To determine which of 13 crystals that contain magnesium has a band gap of 3.982 eV (tolerance 0.200 eV), successive G0W0@HSE06 calculations were performed in VASP 6.6.1, one candidate at a time. Prior to these calculations, all structures were relaxed with r2SCAN.

Below, the candidates are listed together with their previously known mean atomic mass.

\begin{tabular}{lr}
\hline
candidate & mean atomic mass (u) \\
\hline
MgTiO3 (R3c) & 24.03 \\
MgAlGaO4 (Cm) & 26.43 \\
MgTe (wurtzite) & 75.95 \\
Mg2GeSnS6 (R3) & 43.23 \\
MgTiN2 (P3m1) & 25.05 \\
MgAl2O4 (R3m) & 20.32 \\
MgZrN2 (P3m1) & 35.89 \\
MgZnO2 (R3m) & 30.42 \\
MgZn2O3 (P3m1) & 33.84 \\
MgSnPbS3 (P3m1) & 74.40 \\
MgTe (rock salt) & 75.95 \\
MgZnSe2 (R3m) & 61.91 \\
MgMoN2 (P6\_3/mmc) & 37.07 \\
\hline
\end{tabular}

In previous work on crystals that contain magnesium, crystals with a higher mean atomic mass were found for the most part to have a smaller band gap. This observation informed the order in which candidates were examined. The initial candidate was MgMoN2, whose band gap came out at 1.400 eV. With the result below the target, the search moved to MgAl2O4, whose mean atomic mass is lower at 20.32 u, and obtained 7.914 eV. Joining the last two results by a straight line gives a mean atomic mass of approximately 30.43 u for the target. The candidate nearest to this, MgZnO2 (30.42 u), returned 4.027 eV. As the value lies within the tolerance, this is the crystal sought, found after three runs.